Calculations with PBE in SIESTA 5.4.2 are used to identify the share of Mo replaced by Ta that brings the lattice parameter c of MoN (WC type) to 2.8540 Å, within 0.0020 Å. Calculations can be performed only at the following settings: 0, 33.3, 66.7 and 100 %.

The starting point is 100 %, which gives 2.9005 Å. A result above the target at the outermost setting leaves only one direction open for the search. The calculation proceeds to 66.7 %, which gives 2.8724 Å. According to a linear estimate from the last two runs, the target lies at about 45 %. The calculation is carried out at 33.3 %, the nearest available setting, and produces 2.8596 Å. Since the previous change was in the right direction but too small, the setting is advanced to 0 %, where the result is 2.8533 Å. With this result the target of 2.8540 Å is met within the tolerance, and the search is complete. The exact target of 2.8540 Å would, according to interpolation between the runs, be attained at about 3.7 %.